Among 15 crystals that contain oxygen, the search looks for one with a heat capacity at 300 K of 20.54 J/(K·mol of atoms), within 0.30 J/(K·mol of atoms). Each candidate is calculated separately with PET-OMAD-S in UPET 0.3.1. The known mean atomic mass of the candidates is as follows.

```
candidate         mean atomic mass (u)
Zr2SiGeO8 (I-4)                     34
LuYV2O8 (I-4m2)                     41
LiTaO3 (R3c)                        47
MgCdO2 (P4/mmm)                     42
OsO2 (rutile)                       74
Sr3PbO (Pm-3m)                      97
MgZn3O4 (Pm-3m)                     36
SiO2 (P3_221)                       20
Si2As2O (Cmc2_1)                    44
CaCdO2 (P4/mmm)                     46
Ba2ZnWO6 (Fm-3m)                    62
KNbO3 (R3m)                         36
TiO2 (C2/m)                         27
SrO (rock salt)                     52
ZnCdC2O6 (R-3)                      30
```

Among crystals that contain oxygen, a higher mean atomic mass mostly goes with a higher heat capacity at 300 K, according to earlier results. This guides the choice of candidates.

For SrO, the first candidate, the result is 22.98 J/(K·mol of atoms).

Too high. The next candidate, Zr2SiGeO8, has a lower mean atomic mass of 34 u and gives 17.56 J/(K·mol of atoms).

From the last two results, a linear estimate puts the target at about 44 u in mean atomic mass. Among those left, Si2As2O is nearest at 44 u, and its result is 20.37 J/(K·mol of atoms).

This crystal is the one that was looked for, and the search ends after three runs.